The aim here is to find the share of In replaced by Ga at which the volume per atom of InSb (zinc blende) reaches 28.4 Å³, within 0.3 Å³. The calculations use LDA in CP2K 2026.2. The settings available for the runs were 0, 25, 50, 75 and 100 %, and no others.

The search begins at 100 %, with a result of 27.8 Å³.

Our first run used the outermost setting there is, and the value it gave is too low. That leaves just one side to explore, so we move on to 75 %, which yields 29.3 Å³. The settings 75 % and 100 % are neighbours, and the target of 28.4 Å³ lies between their results, yet neither result falls within the tolerance. The closer of the two is 100 %, with 27.8 Å³. A straight line between the two results reaches 28.4 Å³ at about 90 %.